Screening crystals that contain nitrogen for a target transverse speed of sound

To find a transverse speed of sound of 6.13 km/s, within 0.10 km/s, among 8 crystals that contain nitrogen, we calculate the transverse speed of sound of single candidates in turn, with rSCAN in VASP.

For every candidate the mean atomic mass is known beforehand, and we list it below.

| candidate | mean atomic mass (u) |
|---|---|
| YScN2 (P4/mmm) | 40.5 |
| HfN (rock salt) | 96.2 |
| InN (wurtzite) | 64.4 |
| HfNF (half-Heusler) | 70.5 |
| TiN (rock salt) | 30.9 |
| AlN (wurtzite) | 20.5 |
| ZrN (rock salt) | 52.6 |
| VN (rock salt) | 32.5 |

We let earlier results for crystals that contain nitrogen guide the choice. In those, a higher mean atomic mass mostly came with a lower transverse speed of sound.

Starting with ZrN, we obtain 4.71 km/s.

Since we are below the target, we choose a crystal with a lower mean atomic mass. TiN, at 30.9 u, gives 6.08 km/s.

At 6.08 km/s, TiN meets the target of 6.13 km/s. This ends the search after two runs.